### A search over pressure for the wanted lattice parameter a of HfTi2TaSi4 (Pmm2)

The goal is a lattice parameter a of 3.669 Å for HfTi2TaSi4 (Pmm2), within 0.003 Å. We look for the pressure that gives it. The runs use PBE in VASP. There are runs at 0, 3, 6 and 9 GPa. Those are the only settings we can use.

Start with 9 GPa. The value comes out at 3.608 Å. Right now we are too low. From physics, pressure usually shortens the lattice parameters. So the next run should use 3 GPa. That run gives 3.647 Å.

From a straight line through the last two runs, the target sits at roughly -0.4 GPa. Running at 0 GPa, the closest option, gives 3.670 Å. That is close enough to the target. The search took three runs.